Selection of a crystal from crystals that contain nitrogen by its density

Target: a density of 9.0 g/cm³, within 0.5 g/cm³. Candidates: 12 crystals that contain nitrogen. Each is calculated in turn with PBE in GPAW.

For each candidate, the mean atomic mass is already known. It is given below.

| candidate | structure | mean atomic mass (u) |
|---|---|---|
| TaWCN | Pmm2 | 98 |
| B2SbN | P3m1 | 39 |
| Cs2INO8 | I-4m2 | 45 |
| HfTi2N3 | Immm | 53 |
| Al2InAs2N | I-4m2 | 55 |
| ZrCrN2 | P4/mmm | 43 |
| Ta2Nb2CN3 | P3m1 | 75 |
| Na4IN | P-6m2 | 39 |
| TaW4CN4 | P-6m2 | 98 |
| ZrWN2 | P-3m1 | 76 |
| ZrMoN2 | R-3m | 54 |
| ZrHfVN3 | P-3m1 | 60 |

Earlier results for crystals that contain nitrogen show a trend. Those with a higher mean atomic mass mostly have a higher density. This guides the choice of candidates.

The first candidate is ZrMoN2. Its density comes out as 8.1 g/cm³. Since the value is too low, Al2InAs2N follows. Its mean atomic mass of 55 u is higher. The calculation gives 4.7 g/cm³. With Al2InAs2N, the value moved the wrong way. So the mean atomic mass alone does not decide the outcome. Since the value is too low, ZrWN2 follows. Its mean atomic mass of 76 u is higher. The calculation gives 11.3 g/cm³. The target should lie near a mean atomic mass of 69 u, by a straight line through the last two results. Ta2Nb2CN3 has 75 u, the nearest value left. The calculation gives 11.6 g/cm³. The step to Ta2Nb2CN3 went the wrong way. The mean atomic mass is therefore not the only factor. Since the value is too high, ZrHfVN3 follows. Its mean atomic mass of 60 u is lower. The calculation gives 9.2 g/cm³. The condition is fulfilled by this crystal. No further candidates are examined.